We looked for the strain along [100] under uniaxial stress that brings the volume per atom of SiO2 (I4_1/amd) to 8.54 Å³, with a tolerance of 0.01 Å³, using PBEsol in Quantum ESPRESSO. The calculations could be done at -2.4, -1.6, -0.8 and 0 % only.

At −1.6 %, the result is 8.57 Å³. So far the value is too high. We know that stretching a crystal usually gives it more volume, so the next step was −2.4 %, which gave 8.54 Å³. This is close enough to 8.54 Å³, and we are done after two runs.